This section determines which strain along [11-20] under uniaxial stress brings the mean nearest-neighbour distance of MgCd2AsP (P3m1) to 2.698 Å within 0.001 Å, using PBE in Quantum ESPRESSO. Calculations are available only at 0, +1.2, +2.4 and +3.6 %.

The initial run is made at 0 % and gives 2.727 Å. A value that is too high at the extreme setting of the range leaves only one direction open. The search continued with +2.4 % and obtained 2.704 Å. The last step went in the right direction but not far enough, so the next run is made further on, at +3.6 %. It gives 2.698 Å. This lies within the tolerance, and the search ends after three runs.